### The band gap of crystals of space group C2/m: locating a crystal with a wanted value

Among 9 crystals of space group C2/m, the one with a band gap of 1.164 eV is to be found, to within 0.100 eV. The candidates are calculated one at a time in GPAW with WC. The structures were not relaxed in these calculations. They had already been relaxed with PBEsol. Each candidate has a known mean atomic mass, and these values are listed in the following table.

| candidate | mean atomic mass (u) |
|---|---|
| TaAlO4 | 45 |
| ScInCu2O4 | 44 |
| MgBi2O6 | 60 |
| YScAl2N4 | 30 |
| AlGaO3 | 29 |
| CaC2 | 21 |
| Pt2Te3Se | 142 |
| CoRh | 81 |
| Ge3SnO8 | 39 |

Earlier results for crystals of space group C2/m show that those with a higher mean atomic mass mostly have a smaller band gap. This is used to guide the choice of the next candidate.

To begin with, the band gap of MgBi2O6 is calculated. It is 0.178 eV.

The result lies below the target. For this reason Ge3SnO8 is taken next, as its mean atomic mass is lower (39 u). A value of 1.171 eV is obtained.

This result lies within the tolerance, and the search among the crystals is stopped here after two runs.